# Finding the biaxial strain in the (100) plane that gives SrHfAl2O6 (Imm2) a target volume per atom

We want the volume per atom of SrHfAl2O6 (Imm2) to come to 10.75 Å³, give or take 0.02 Å³, and we look for the biaxial strain in the (100) plane that does this. Each run is a PET-OMat-S calculation in UPET 0.3.1. Keep in mind that runs are possible only at 0, +1, +2 and +3 %.

We start at +2 % and obtain 10.89 Å³. So far the result is too high. We know that stretching a crystal usually gives it more volume, and this tells us which side to move to. The next setting is 0 %, and it gives 10.59 Å³.

Fitting a straight line through the last two results gives about +1.1 %. The next run is at +1 %, as close as we can get, and it gives 10.74 Å³. That is within the tolerance, and the search ends here.